# Biaxial strain in the (0001) plane needed for a chosen mean nearest-neighbour distance in Si5Ge4Sn (R3m)

This search finds the biaxial strain in the (0001) plane for which the mean nearest-neighbour distance of Si5Ge4Sn (R3m) equals 2.4396 Å within 0.0010 Å. Calculations: PBE, VASP 6.6.1. We can only run the calculations at -1.6, -0.8, 0, +0.8 and +1.6 %.

The first run, at -0.8 %, gives 2.4248 Å. Because stretching a crystal usually moves its atoms apart, a result that is too low calls for a move toward +0.8 %. That run gives 2.4346 Å. The linear estimate is about +1.62 %. We use +1.6 %, the nearest setting, and obtain 2.4390 Å. The value is close enough. The search ends after three runs.